**Finding the pressure that gives AgGaS2 (I-42d) the wanted lattice parameter c**

Here's a search for the pressure at which AgGaS2 (I-42d) has a lattice parameter c of 10.3835 Å (tolerance 0.0100 Å). All runs are PBEsol, done in the unnamed plane-wave code. Keep in mind that runs are only possible at 0, 1, 2 and 4 GPa, so the answer has to be one of those settings.

Starting at 0 GPa, the result is 10.4977 Å. As the value is too high and pressure usually shortens the lattice parameters, the search shifts to 2 GPa. That run gave 10.3780 Å. This one is inside the tolerance, which ends the search.